The question was at which strain along [110] under uniaxial stress the transverse strain of LiAg7 (Fm-3m) reaches 0.302 %, within 0.050 %. It was answered by calculations with LDA in the unnamed code. The answer has to be looked for among -1.6, -0.8, +0.8 and +1.6 %, since runs are possible at these settings only.

A first run was made at +0.8 % and gave -0.266 %. So far the value is too low. The next setting, -1.6 %, was picked on the side indicated by the fact that a crystal that is stretched in one direction usually shrinks across it, and it gave 0.548 %. By a linear estimate through the last two runs, about -0.87 % would be needed. At -0.8 %, the nearest setting available, 0.268 % was obtained. The target of 0.302 % is met within the tolerance, so no further runs were needed.